This section finds the thickness of a film with (001) faces giving Na2S (Pnma) a minimum direct gap of 1.54 eV, within 0.02 eV, using RPBE calculations in GPAW. Input structures: relaxed with PBEsol. The permitted settings are 4.2, 8.3, 12.5 and 16.6 Å. No other values can be requested.

At 8.3 Å, the first calculation yields 1.91 eV. The result is too high. A second point at 4.2 Å is needed to establish the direction. It gives 1.54 eV. That lies within the tolerance, so no further runs are made.